Which of 16 crystals that contain sulfur has a minimum direct gap of 1.06 eV, within 0.10 eV? Candidates were calculated one at a time with PBEsol in GPAW 26.7.0. The crystal structures had been relaxed with LDA beforehand. Known values of the mean atomic mass for the candidates were as follows:

```
candidate           mean atomic mass (u)
NaAg2SbS4 (I-42m)                     61
Be3CdSe3S (R3m)                       51
MgPbS2 (R3m)                          74
Pb3TeSeS (P3m1)                      143
Zn3TeS2 (P3m1)                        65
FeS2 (Pnnm)                           40
HfSnS3 (Pnma)                         79
ZrSnPb2S2O4 (I4/m)                    75
Mg3SeS2 (P-3m1)                       36
SiS2 (I-42d)                          31
Ge4SN4O (Cm)                          39
Lu2ScGaS6 (P-6m2)                     66
GaInS3 (Cm)                           56
Cs2ZnS2 (Ibam)                        79
Zn3CdSe3S (R3m)                       72
Sr2ZrSnS2O4 (I4/m)                    51
```

For crystals that contain sulfur, a higher mean atomic mass had mostly gone with a smaller minimum direct gap in earlier results, and this was used to decide which candidate to try.

The first candidate was FeS2, with a minimum direct gap of 1.29 eV. This was too high, so a crystal with a higher mean atomic mass came next: Be3CdSe3S, whose mean atomic mass was 51 u. It gave 2.70 eV. With Be3CdSe3S, the result moved away from the target despite its mean atomic mass. The rule of thumb did not hold here, and the search went on. Being too high, the result pointed to a higher mean atomic mass. HfSnS3 (79 u) was calculated next and gave 0.68 eV. From the last two results, a linear estimate placed the target near a mean atomic mass of 74 u. The candidate closest to this, MgPbS2 with 74 u, gave 1.62 eV. Too high, so the search moved to a higher mean atomic mass, choosing ZrSnPb2S2O4 at 75 u. It gave 0.99 eV. This was the crystal that was sought, and the search stopped after five runs.